This search goes through 16 crystals of space group P-3m1, calculating the maximum zone-centre phonon frequency without LO shift of each in turn with PBEsol in the unnamed plane-wave code, until one reaches 317.17 cm⁻¹ within 20.00 cm⁻¹. The bulk modulus of each candidate is known from earlier calculations, as listed below.

| candidate | bulk modulus (GPa) |
|---|---|
| Ba2SrF6 | 64.5 |
| Ag2AuSn | 100.0 |
| AlCu2Ag | 130.4 |
| AgAuPd2Sn2 | 132.3 |
| Ba3TiSn2O9 | 160.9 |
| TaMo3N4 | 373.9 |
| SrPbO2 | 93.1 |
| Ba3Zr2HfO9 | 165.2 |
| MgPb2SeS2 | 62.3 |
| YGa2InO6 | 180.3 |
| Ti3Ni2 | 140.8 |
| Ti3Mo3C2N4 | 311.1 |
| Cs5RbBr6 | 12.7 |
| Sr2MnSnO6 | 71.5 |
| InCu2Au | 115.9 |
| Ru3Si2 | 234.8 |

Among crystals of space group P-3m1, earlier results show that a higher bulk modulus mostly goes with a higher maximum zone-centre phonon frequency without LO shift, and the choice follows this.

For Ru3Si2, the first candidate, the maximum zone-centre phonon frequency without LO shift is 375.17 cm⁻¹. With the value too high, Ba3Zr2HfO9 is tried next for its lower bulk modulus of 165.2 GPa. Result: 785.90 cm⁻¹. The result for Ba3Zr2HfO9 moved away from the target, against the rule of thumb, so bulk modulus is not all that counts. The search goes on. With the value too high, MgPb2SeS2 is tried next for its lower bulk modulus of 62.3 GPa. Result: 245.13 cm⁻¹. Drawing a straight line through the last two points suggests a bulk modulus of roughly 76.0 GPa, so Sr2MnSnO6 (71.5 GPa) is next. It gives 643.56 cm⁻¹. That is too high, so a crystal with a lower bulk modulus is next: Ba2SrF6, whose bulk modulus is 64.5 GPa. It gives 319.09 cm⁻¹. This is the crystal that was looked for. It meets 317.17 cm⁻¹, and the search needed five runs.